At which strain along [100] under uniaxial stress does the mean nearest-neighbour distance of ZrHf2TiO8 (Cmm2) reach 2.0266 Å, within 0.0010 Å? This is determined here through PBE calculations in VASP. Results can be obtained at -3, -2, -1 and 0 %. Intermediate or additional settings are not available.

The search begins at -3 %, which gives 2.0107 Å. At this stage the result is too low. It is known that stretching a crystal usually moves its atoms apart. The search therefore moves to -2 %, where the value is 2.0184 Å. A straight line through the last two runs reaches the target at about -0.9 %. The nearest available setting, -1 %, gives 2.0266 Å. This lies within the tolerance, and the search ends here.